At which pressure does the mean nearest-neighbour distance of SiGe (zinc blende) reach 2.3428 Å, within 0.0030 Å? Calculations with PET-OMAD-S in UPET 0.3.1 answer this. For this question the available settings are 0, 1.5, 3, 4.5 and 6 GPa, and the answer must be drawn from among them.

A first calculation at 0 GPa yields 2.3970 Å. The value so far is too high. Since pressure usually brings the atoms closer together, the next setting lies on the side that corrects this, and it is 1.5 GPa. It gives 2.3821 Å. A straight line through the last two runs reaches the target at about 5.5 GPa. The nearest setting available is 6 GPa, which gives 2.3440 Å. The target of 2.3428 Å is thus met within the tolerance, and the search ends.